The aim was to find which of 11 crystals that contain tungsten has a density of states near the Fermi level of 0.83 states/eV per atom, within 0.02 states/eV per atom. Candidates were calculated one after another using optB86b-vdW in VASP 6.6.1. All structures were first relaxed with PBE, a method other than the one used here.

Each candidate is listed below with its known mean atomic mass.

| candidate | mean atomic mass (u) |
|---|---|
| TaVW2 (P2/m) | 149.89 |
| TaW2 (Fmmm) | 182.88 |
| ZrWMo2N4 (P-3m1) | 65.37 |
| TiAlWC (R3m) | 67.67 |
| Nb4WCN4 (R3m) | 62.35 |
| ZrWN2 (P-3m1) | 75.77 |
| CoWSi2 (P4/mmm) | 74.74 |
| NbWO4 (I-4m2) | 56.79 |
| TaAlWC (R3m) | 100.95 |
| NbVW2 (P2/m) | 127.88 |
| TaW2Si6 (Fmmm) | 79.68 |

The search is guided by a trend seen in earlier results for crystals that contain tungsten. In these, a higher mean atomic mass is mostly accompanied by a higher density of states near the Fermi level.

The first calculation, for Nb4WCN4, gave 0.44 states/eV per atom. Since the value was below the target, we chose a crystal with a higher mean atomic mass. The choice was NbVW2, at 127.88 u, which gave 0.77 states/eV per atom. From the last two results, a linear estimate puts the target at a mean atomic mass of roughly 139.79 u. Among those left, TaVW2 is nearest with 149.89 u. It yielded 0.82 states/eV per atom. It is therefore the crystal that was looked for. The search required three runs.